A chosen band gap sought among crystals of three elements

A crystal with a band gap of 3.866 eV, within 0.100 eV, was sought among 10 crystals of three elements. The band gap was calculated for one candidate after another with HSE06@PBE in GPAW. All structures used here had first been relaxed with PBEsol. Known values of the mean atomic mass for all candidates are listed below.

\begin{tabular}{lr}
\hline
candidate & mean atomic mass (u) \\
\hline
Al5As4P (Imm2) & 46.56 \\
NbGaO4 (Cmmm) & 37.77 \\
MgZn5Te6 (Pmm2) & 93.07 \\
Rb2PtH6 (Fm-3m) & 41.34 \\
AlGa2As3 (I-4m2) & 65.20 \\
ZrSi5N8 (Pm) & 24.55 \\
SnSiO4 (Pmn2\_1) & 35.13 \\
SiPbO4 (I-4) & 49.88 \\
AlBAs2 (P3m1) & 46.91 \\
Ga3AlN4 (Cm) & 36.52 \\
\hline
\end{tabular}

Earlier results for crystals of three elements show that those with a higher mean atomic mass mostly have a smaller band gap, and this was used to guide the choice of candidates.

For ZrSi5N8, the first candidate, the band gap came out as 4.102 eV. To bring the result down, SnSiO4 was taken next, as its mean atomic mass of 35.13 u is higher. It gave 3.889 eV. With this value the target of 3.866 eV is reached within the tolerance, and this crystal was taken as the answer after two runs.